Worked example: the strain along [110] under uniaxial stress at which Na2Zn2SeC (P4mm) reaches a given band gap

Here the strain along [110] under uniaxial stress is varied until the band gap of Na2Zn2SeC (P4mm) lies within 0.009 eV of 0.459 eV. Every run uses PBEsol and the program GPAW. The settings at which a run can be made are -1.5, 0, +1.5 and +3 %, and none besides.

We begin at 0 % and obtain 0.520 eV. We are above the target, but with only one point we cannot say which way to move. A run at -1.5 % gives 0.553 eV.

From a linear estimate, about +2.8 % should hit the target. The closest available setting is +3 %, and its result is 0.437 eV. A linear estimate from the last two runs puts the target at roughly +2.1 %. The nearest setting we can use is +1.5 %, and there the result is 0.483 eV. The target of 0.459 eV lies between the results for +1.5 % and +3 %, which are neighbouring settings, but neither result is within the tolerance. The closer of the two is +3 %, with 0.437 eV. A straight line between the two results reaches the target at about +2.3 %.

All of the calculations discussed so far are summarised below, in the order in which they were made.

```
strain (%)	band gap (eV)
0	0.520
-1.5	0.553
3	0.437
1.5	0.483
```